Finding the biaxial strain in the (0001) plane at which SiO2 (P3_221) reaches a target band gap

Calculations with HSE06 in VASP 6.6.1 are used to determine the biaxial strain in the (0001) plane at which the band gap of SiO2 (P3_221) equals 7.94 eV, within a tolerance of 0.01 eV. The calculations use structures that had previously been relaxed with r2SCAN. Each run must use one of the following settings: -2, -1, 0, +1 and +2 %.

A first calculation is made at -1 %. The result is 7.88 eV. This lies below the target. A second run at 0 % is needed to establish the direction, and it gives 7.81 eV. A straight line through the last two runs reaches the target at about -1.9 %. The nearest available setting is -2 %, which gives 7.94 eV. Since this is within the tolerance, the search is complete.